I ask at which pressure the volume per atom of NiPt2Ge2 (Amm2) reaches 14.662 Å³, within 0.030 Å³, and answer it with PET-OMAD-S calculations in UPET. Calculations can be done at 0, 2.5, 5 and 7.5 GPa and at no other settings.

At 0 GPa the result is 14.892 Å³. So far the result is too high. It is known that pressure lowers the volume per atom. This points me to 5 GPa, and that run gives 14.471 Å³. Drawing a straight line through the two latest results, I expect the target at roughly 2.7 GPa. The nearest setting I can use is 2.5 GPa. It gives 14.673 Å³. This meets the target of 14.662 Å³ within the tolerance, so no further run is needed.